Screening crystals that contain gallium for a target minimum direct gap

The aim is to find, among 11 crystals that contain gallium, a crystal whose minimum direct gap is within 0.1 eV of 1.5 eV. Each candidate is calculated in turn with HSE06@PBE in GPAW 26.7.0. The structures had been relaxed with r2SCAN+D3(BJ) before these calculations. The mean atomic mass of each candidate is already known:

| candidate | mean atomic mass (u) |
|---|---|
| GaInSe2 (Cm) | 85.6 |
| GaS (P-6m2) | 50.9 |
| AlGa2BP4 (Pmm2) | 37.6 |
| GaTe (P-6m2) | 98.7 |
| GaB5N6 (P-62m) | 17.3 |
| Al2Ga6TeSe7 (P3m1) | 72.0 |
| Ga6Te2Se3S (Cm) | 78.5 |
| Ga3InSe4 (P2_1/m) | 80.0 |
| GaInSe2 (P-6m2) | 85.6 |
| Ga6Se5S (Cm) | 70.4 |
| GaS (P6_3mc) | 50.9 |

Among crystals that contain gallium, a higher mean atomic mass has mostly gone with a smaller minimum direct gap in earlier results. The choice is guided by this.

First, GaS (P-6m2) is calculated, giving 2.7 eV.

Too high. The next candidate has a higher mean atomic mass: Ga6Te2Se3S, at 78.5 u, gives 1.5 eV.

This is the crystal sought, and the search ends.